A search among crystals of four elements for a chosen minimum direct gap

Among 8 crystals of four elements, I wanted to find one with a minimum direct gap of 4.2 eV, allowing 0.1 eV. Rather than calculating all of them, I computed the minimum direct gap with G0W0@HSE06 in VASP for one candidate after another. The atomic positions and cell shapes are those obtained by an earlier relaxation with PBEsol.

The candidates and their known mean atomic masses are as follows.

| candidate | mean atomic mass (u) |
|---|---|
| Al3In2As4P (Imm2) | 64.1 |
| Zn4Te2SeS (Cm) | 78.5 |
| LiIn3Sb2Te2 (P-4m2) | 106.3 |
| Cs2InAgCl6 (Fm-3m) | 70.1 |
| Mg2ZnHgTe4 (Cm) | 103.1 |
| Ca3ZrTi2O9 (P-3m1) | 30.1 |
| Ba3ZrTi2O9 (P-3m1) | 49.5 |
| Sr3ZrTi2O9 (P-3m1) | 39.6 |

For crystals of four elements, previous results indicate that the minimum direct gap is mostly smaller when the mean atomic mass is higher. This tells me which candidate to take next. The first candidate is Sr3ZrTi2O9, with a minimum direct gap of 4.5 eV. Since the value exceeds the target, the next candidate should have a higher mean atomic mass. I chose Ba3ZrTi2O9 (49.5 u) and obtained 4.2 eV. The search is over: this is the crystal that meets the target of 4.2 eV.